**Tuning the mean nearest-neighbour distance of Bi3SbTe6 (R3m) by biaxial strain in the (001) plane**

For Bi3SbTe6 (R3m), the biaxial strain in the (001) plane giving a mean nearest-neighbour distance of 3.073 Å, within 0.001 Å, is located through PET-OMat-S+D3(BJ) calculations in UPET. Calculations can be set up at -1, -0.5, 0, +0.5 and +1 % and at no other settings.

Starting at 0 % gives 3.081 Å. The current value is too high, and stretching a crystal usually moves its atoms apart. The search therefore moves to −0.5 %. The result there is 3.077 Å. A linear estimate from the last two runs puts the target at about −1.00 %. The run at −1 %, the closest setting, gives 3.073 Å. With this result inside the tolerance, the search ends. It took three runs.